The task is to find, among 16 crystals of space group P3m1, a crystal with a minimum direct gap of 0.53 eV, within 0.10 eV. Candidates are calculated one after another with AM05 in VASP. Structural relaxation was carried out beforehand, with PBEsol. The table below lists the candidates together with their mean atomic mass, which is already known.

| candidate | mean atomic mass (u) |
|---|---|
| Ga3As2P | 65.00 |
| TiSiC2 | 24.99 |
| Al2GaInN4 | 36.82 |
| Y3Ga2InN6 | 50.42 |
| ScAlInN3 | 38.13 |
| Mg4TeSeS2 | 45.99 |
| Hf2SiPbO8 | 60.02 |
| TiSiSn2O8 | 36.78 |
| ZnHgS2 | 82.52 |
| ZnCdSeS | 72.21 |
| GaInN2 | 53.14 |
| ScGaN2 | 35.67 |
| HfSiC2 | 57.65 |
| Ga3AlAs4 | 66.98 |
| Al2AsP | 39.96 |
| Al2GaBN4 | 23.82 |

In earlier results for crystals of space group P3m1, the mean atomic mass and the minimum direct gap mostly move in opposite directions: a higher mean atomic mass goes with a smaller minimum direct gap. This is used to select the next candidate.

Starting with ScAlInN3, the minimum direct gap is found to be 2.19 eV. Since the value lies above the target, ZnCdSeS follows, with its higher mean atomic mass of 72.21 u. It yields 1.25 eV. The value is above the target, which points to a higher mean atomic mass. Accordingly, ZnHgS2 (mean atomic mass 82.52 u) is calculated and gives 0.48 eV. After three runs, ZnHgS2 is found to have 0.48 eV, which meets the target of 0.53 eV.